## Looking through crystals that contain antimony for a given minimum direct gap

Using rev-vdW-DF2 in VASP 6.6.1, we calculate the minimum direct gap of 9 crystals that contain antimony one by one until a value of 0.20 eV, within 0.04 eV, is found. The mean atomic mass of each candidate is already known and is listed in the table below.

<table>
<tr><th>candidate</th><th>mean atomic mass (u)</th></tr>
<tr><td>CdGeSb2Se5 (P3m1)</td><td>91.5</td></tr>
<tr><td>BiSbS3 (P3m1)</td><td>85.4</td></tr>
<tr><td>GeBiSbTe4 (Pm)</td><td>130.5</td></tr>
<tr><td>SnBiSbTe4 (P2_1/m)</td><td>137.1</td></tr>
<tr><td>AgSbNCl (R3m)</td><td>69.8</td></tr>
<tr><td>LaGe2SbTe5 (P3m1)</td><td>116.0</td></tr>
<tr><td>ScGe2SbTe5 (P3m1)</td><td>105.6</td></tr>
<tr><td>YGe2SbTe5 (P3m1)</td><td>110.4</td></tr>
<tr><td>AlB3SbN3 (Imm2)</td><td>27.9</td></tr>
</table>

The search is guided by a trend seen in earlier results for crystals that contain antimony, namely that those with a higher mean atomic mass mostly have a smaller minimum direct gap.

Starting with ScGe2SbTe5, we obtain a minimum direct gap of 0.42 eV. Since the value is too high, we choose LaGe2SbTe5, which has a higher mean atomic mass of 116.0 u. The calculation yields 0.67 eV. Here the rule of thumb fails, since LaGe2SbTe5 lies further from the target than before. Other factors besides the mean atomic mass play a part, and the search continues. Since the value is too high, we choose SnBiSbTe4, which has a higher mean atomic mass of 137.1 u. The calculation yields 0.21 eV. This value lies within the tolerance of the target, so this crystal is the one we were looking for.